Which biaxial strain in the (0001) plane gives Zr2PtS6 (P-31m) an onset of strong absorption of 1.358 eV? We accept results within 0.005 eV. The calculations use VASP with rev-vdW-DF2. Only a fixed set of settings can be used. These are -1, 0, +1 and +2 %.

The first run, at +1 %, gives 1.425 eV.

Too high. With only one point, the direction is unclear. A run at 0 % gives 1.392 eV.

A straight line through the last two runs reaches the target at about -1.0 %. The nearest available setting is -1 %. It gives 1.356 eV.

The result lies within the tolerance of the target value. We stop.